## Identifying a crystal with a chosen effective hole mass among crystals that contain lanthanum

This search targets an effective hole mass of 2.217 mₑ, within 0.200 mₑ, among 9 crystals that contain lanthanum. Each candidate is calculated separately with WC in SIESTA 5.4.2. Before the calculations, each crystal structure was relaxed with PBEsol.

The table lists the minimum direct gap for every candidate, taken from previous calculations.

| candidate | structure | minimum direct gap (eV) |
|---|---|---|
| LaScAl2O6 | I-42m | 3.10 |
| SrLaGaO4 | I4mm | 3.53 |
| LaYNb2O8 | C2 | 3.64 |
| LaNbO4 | P-4m2 | 2.00 |
| LaIn2SbO6 | P-3m1 | 2.24 |
| LaYIn2O6 | P3m1 | 1.58 |
| LaIn2PO6 | P-3m1 | 1.90 |
| LaYSc2O6 | P3m1 | 3.40 |
| LaIn2AsO6 | P-3m1 | 2.16 |

Prior data on crystals that contain lanthanum link a larger minimum direct gap with a smaller effective hole mass in most cases. This relation directs the search.

Starting with LaIn2PO6, we obtain an effective hole mass of 2.719 mₑ.

To lower the result, the search moves to a larger minimum direct gap with LaIn2AsO6 (2.16 eV), which gives 2.232 mₑ.

With the target of 2.217 mₑ met, this crystal is the one sought, found after two runs.